For Hf3WO8 (P-4m2), we look for the share of Hf replaced by Zr that gives a lattice parameter c of 10.289 Å within 0.003 Å, using PET-OMat-S calculations in UPET 0.3.1. Runs are possible only at 0, 33.3, 66.7 and 100 %, and the search therefore stays within this set.

At 66.7 %, the first calculation yields 10.311 Å. Too high. A single run gives no direction, so we add a run at 100 %, which yields 10.332 Å. Drawing a straight line through the last two results, we expect the target at about 32 %. The run at 33.3 %, the nearest setting, yields 10.287 Å. The result meets the target of 10.289 Å within the tolerance, so the search stops here.